Identifying which of the crystals of three elements meets a set maximum zone-centre phonon frequency without LO shift

Calculations with PBEsol+D3(BJ) in VASP were run on one candidate at a time to find which of 12 crystals of three elements had a maximum zone-centre phonon frequency without LO shift of 375 cm⁻¹, within 10 cm⁻¹. The candidates and their known mean atomic mass were as follows.

| candidate | mean atomic mass (u) |
|---|---|
| GaBP2 (P-4m2) | 36 |
| ZnBeS2 (P-4m2) | 35 |
| AlBP2 (P-4m2) | 25 |
| InBP2 (P-4m2) | 47 |
| Hg2TeSe (R3m) | 152 |
| AlGa2As3 (P3m1) | 65 |
| Ca3CS (Pm-3m) | 33 |
| NaAlH4 (I4_1/a) | 9 |
| Ca3SeC (Pm-3m) | 42 |
| MgGeP2 (I-42d) | 40 |
| LiAlSi (half-Heusler) | 21 |
| Ca3TeC (Pm-3m) | 52 |

For crystals of three elements, earlier results indicated that maximum zone-centre phonon frequency without LO shift mostly fell as mean atomic mass rose, with a higher mean atomic mass giving a lower maximum zone-centre phonon frequency without LO shift. Candidates were chosen accordingly.

NaAlH4 was calculated first and gave 1773 cm⁻¹.

The result was above the target, so the next candidate had a higher mean atomic mass. This was Hg2TeSe (152 u), which gave 171 cm⁻¹.

The result was below the target, so the next candidate had a lower mean atomic mass. This was AlGa2As3 (65 u), which gave 376 cm⁻¹.

With a result within the tolerance around the target of 375 cm⁻¹, this crystal was taken as the match after three runs.